## Setting the uniaxial stress of Au2PdPt (P2/m) by variation of strain along [100] under uniaxial stress

The aim was to find the strain along [100] under uniaxial stress at which the uniaxial stress of Au2PdPt (P2/m) reached 1.213 GPa, within 0.100 GPa. This was determined by calculations with EAM in LAMMPS 22 Jul 2025. No settings other than -1.5, -0.75, +0.75 and +1.5 % could be used for the runs.

The search began at +0.75 %, where the result was 0.635 GPa. The current value was too low, and because more stretching needs more tensile stress, the search turned to the side this implied. At +1.5 % the result was 1.233 GPa. The value was within the tolerance, so the search concluded after two runs.